The aim is to find, among 10 crystals of space group I4/mmm, one with a minimum direct gap of 4.04 eV (tolerance 0.10 eV). Each candidate is calculated in turn with LAK in VASP 6.6.1. Structures were relaxed beforehand with r2SCAN. Listed below is the mean atomic mass of each candidate, already known:

```
candidate,mean atomic mass (u)
Nb2O5,38
Cs2GeSnBr2Cl4,76
CaC2,21
Sr2HgH6,42
Y2MgO4,38
Ba3In2O6,67
MgC2,16
ZnSn4S5,70
Ta2O5,63
Sc3InN4,38
```

Among crystals of space group I4/mmm, a higher mean atomic mass has mostly gone with a smaller minimum direct gap in earlier results. The choice follows this. We start with ZnSn4S5, which gives 0.94 eV. Below the target, hence MgC2 next, whose mean atomic mass of 16 u is lower. Result: 4.07 eV. The result is within tolerance, so this is the crystal sought, and the search ends after two runs.